# Volume per atom of Ti2Nb5 (C2/m) as a function of biaxial strain in the (001) plane

Goal: find the biaxial strain in the (001) plane at which Ti2Nb5 (C2/m) has a volume per atom of 17.551 Å³, within 0.030 Å³. We use PBE calculations in Quantum ESPRESSO 7.5. Values are available at -2, -1, 0, +1 and +2 %. Other settings have no entries.

The first run, at +1 %, gives 18.021 Å³. The last value was too high. It is known that stretching a crystal usually gives it more volume. The next run therefore uses −1 %, and the result is 17.712 Å³. A linear estimate from the last two runs gives about −2.0 %. We run at the nearest setting, −2 %, and get 17.561 Å³. The target is met within the tolerance. The search ends after three runs.

Each run described above appears in the table below, in order.

```json
[
  {"strain (%)": 1, "volume per atom (Å³)": 18.021},
  {"strain (%)": -1, "volume per atom (Å³)": 17.712},
  {"strain (%)": -2, "volume per atom (Å³)": 17.561}
]
```